## Biaxial strain in the (001) plane needed for a chosen strain normal to the plane in AlGaBiAs (I2_12_12_1)

Goal: find the biaxial strain in the (001) plane that gives AlGaBiAs (I2_12_12_1) a strain normal to the plane of −2.5 %, to within 0.2 %. Each run is a MACE-MPA-0 calculation in MACE. The search is limited to -2, -1, +1 and +2 %. Runs at other settings are not possible.

A first calculation at −1 % returns 1.1 %. The current value is too high, and a crystal that is stretched in a plane usually gets thinner across it. We therefore try +1 % and get −1.1 %. A straight line through the last two points gives about +2.3 %. The nearest available setting is +2 %. It yields −2.4 %. The target is met at +2 %, with −2.4 %, after three runs.